This search looks for the thickness of a film with (100) faces that gives Na3PSe4 (P-42_1c) an ionisation energy of 5.359 eV, with a tolerance of 0.010 eV. All runs use PBE in GPAW 26.7.0. Runs are available only at 7.4, 11, 14.7 and 18.4 Å.

The search starts at 14.7 Å, which gives 5.386 eV. Too high, but the direction is not yet known, so the next run is at 18.4 Å. It gives 5.361 eV. This meets the target of 5.359 eV within the tolerance, and the search stops after two runs.